We want to find the biaxial strain in the (0001) plane that brings the band gap of NaS (P6_3/mmc) to 2.95 eV, give or take 0.01 eV, using G0W0@PBEsol in VASP. All calculations start from structures relaxed earlier with r2SCAN. Runs can be done at 0, +1, +2 and +3 %, but not at any setting in between or beyond.

Our starting point is 0 %, which gives 2.81 eV.

The value from the first run, taken at one end of the settings, is too low. Settings on one side are all that is left to try. Next comes +1 %, giving 2.87 eV.

A linear estimate from the last two runs points to about +2.3 %. We use +2 %, the nearest setting we can run, and obtain 2.91 eV.

Drawing a straight line through the last two points puts the target near +3.0 %, so we run at +3 %, the closest setting available, and get 2.95 eV.

That is close enough to the target of 2.95 eV, so the search ends after four runs.